This brief looks for the biaxial strain in the (001) plane at which La4Ni3O8 (I4/mmm) has a volume per atom of 14.009 Å³, to within 0.030 Å³. The calculations use PBE and are run with VASP. For reference, the available settings are -1, 0, +1 and +2 %, and no others.

Starting at 0 %, the calculation gives 13.810 Å³. It is known that stretching a crystal usually gives it more volume. With the current value too low, the next setting to try is +2 %, which yields 14.201 Å³. From the last two runs, a linear estimate gives roughly +1.0 %. The next run is at +1 %, the nearest available setting, with a result of 14.004 Å³. This falls within the tolerance, so the search is complete.